# Volume per atom of ZnHg4Se5 (R3m) as a function of strain along [0001] under uniaxial stress

The goal is the strain along [0001] under uniaxial stress at which ZnHg4Se5 (R3m) has a volume per atom of 27.65 Å³, to within 0.02 Å³. Runs use PBEsol in VASP 6.6.1. The calculations can be run at -2, -1, 0, +1 and +2 % and at no other settings.

The search begins at -2 %, with a result of 27.45 Å³. So far the result is too low. It is known that stretching a crystal usually gives it more volume, so -1 % is the next setting to try. It gives 27.55 Å³. A linear estimate from the last two points puts the target near 0.0 %. We run at 0 %, the closest setting, and get 27.65 Å³. This is within the tolerance, so the search ends.

The following table gives every run from this page in the order it was made.

| strain (%) | volume per atom (Å³) |
|---|---|
| -2 | 27.45 |
| -1 | 27.55 |
| 0 | 27.65 |